Among 9 sulfur-doped crystals, which one reaches a maximum gap near the Fermi level of 0.76 eV, within 0.10 eV? Candidates are calculated one by one with r2SCAN+rVV10 in the unnamed code. The table below lists the change in volume per atom of each candidate, as known from earlier calculations.

| candidate | crystal structure | defect | change in volume (%) |
|---|---|---|---|
| Sr3Ti2O7 | I4/mmm | S-doped, cell of 48 atoms | 2.659 |
| LiCl | Immm | S-doped, +1.5% biaxial strain in the (110) plane, cell of 54 atoms | -0.333 |
| ThSeO | P4/nmm | S-doped, cell of 24 atoms | -0.824 |
| GeBi4Te7 | P-3m1 | S-doped, cell of 36 atoms | -0.963 |
| Ba2In2O5 | Ima2 | S-doped, cell of 36 atoms | 3.411 |
| InSe | R3m | S-doped, cell of 28 atoms | -0.699 |
| SrBi2O4 | C2/m | S-doped, cell of 28 atoms | 8.733 |
| BaAl2O4 | P6_322 | S-doped, cell of 42 atoms | 4.270 |
| Al4CdP4Se | R3m | S-doped, cell of 40 atoms | -0.616 |

Earlier results for sulfur-doped crystals show that those with a larger change in volume per atom mostly have a larger maximum gap near the Fermi level, which helps guide the choice.

I began with S-doped Ba2In2O5 and got a maximum gap near the Fermi level of 1.28 eV. Since the result is above the target, I picked S-doped Sr3Ti2O7, with a smaller change in volume per atom of 2.659 %, and got 1.86 eV. That moved away from the target for S-doped Sr3Ti2O7, so the rule based on change in volume per atom clearly has limits. Since the result is above the target, I picked S-doped LiCl, with a smaller change in volume per atom of -0.333 %, and got 5.19 eV. Against expectation, S-doped LiCl lands further from the target, which shows that change in volume per atom isn't the only factor. Since the result is above the target, I picked S-doped GeBi4Te7, with a smaller change in volume per atom of -0.963 %, and got 0.73 eV. It falls within the tolerance, so the crystal has been found.